The aim is the biaxial strain in the (0001) plane giving MgTi2NiO6 (R3) a density of 4.294 g/cm³, within 0.009 g/cm³, found by rigid-ion Morse calculations in LAMMPS. The computed data cover only the settings -1, 0, +1 and +2 %.

A first calculation at 0 % yields 4.353 g/cm³. With the current value too high, the search moves to +1 %, because stretching a crystal usually lowers its density. This setting gives 4.292 g/cm³. The target of 4.294 g/cm³ is thus met within the tolerance.